Pressure as a handle on the Debye temperature of BN (zinc blende)

For BN (zinc blende), we want the pressure that gives a Debye temperature of 1972.2 K within 3.0 K. Calculations with PBEsol in VASP 6.6.1 settle this. Only the settings 0, 5, 10 and 20 GPa are available for runs.

We start at 5 GPa and obtain 1922.9 K.

The result lies too low. A single run shows no direction, so we add one at 0 GPa, giving 1905.0 K.

From the last two runs, a linear estimate places the target at about 18.8 GPa. At 20 GPa, the nearest available setting, we obtain 1970.5 K.

That is within the tolerance, which ends the search after three runs.

Here is the full list of runs, kept in the order in which they were made.

| pressure (GPa) | elastic Debye temperature (K) |
|---|---|
| 5 | 1922.9 |
| 0 | 1905.0 |
| 20 | 1970.5 |